# Finding the biaxial strain in the (100) plane at which SrTiSnPbO6 (I-4) reaches a target band gap

Which biaxial strain in the (100) plane gives SrTiSnPbO6 (I-4) a band gap of 4.22 eV, within 0.01 eV? Runs with HSE06 in VASP are carried out until this is settled. All structures were first relaxed with LDA, and the calculations were then performed on them. Calculations can be carried out only at the following settings: -1.5, -0.75, 0, +0.75 and +1.5 %.

The run at +0.75 % serves as a starting point and gives 4.15 eV. This lies below the target. A second run at −0.75 % is needed to establish the direction, and it gives 4.28 eV. A linear estimate from the last two runs places the target near −0.06 %. We therefore run at 0 %, the closest setting available, and obtain 4.23 eV. Since this is within the tolerance, the search is complete.

A complete list of the runs, given in the order in which they were performed, appears in the table below.

| strain (%) | band gap (eV) |
|---|---|
| 0.75 | 4.15 |
| −0.75 | 4.28 |
| 0 | 4.23 |